Finding the share of Si replaced by Ge that gives PdSi (Pnma) a target density

Using PBEsol in the unnamed plane-wave code, I searched for the share of Si replaced by Ge that gives PdSi (Pnma) a density of 8.613 g/cm³, within 0.090 g/cm³. The available settings are 0, 25, 50, 75 and 100 %, and I have no runs between them.

I start at 100 %, which gives 9.396 g/cm³. At the extreme setting used first, the computed value is too high. The remaining settings lie on a single side, and 75 % is taken next. It gives 8.991 g/cm³.

A linear estimate from the last two runs puts the target near 52 %, so I run at 50 %, the closest available setting. It gives 8.573 g/cm³. This is within the tolerance, so I stopped after three runs.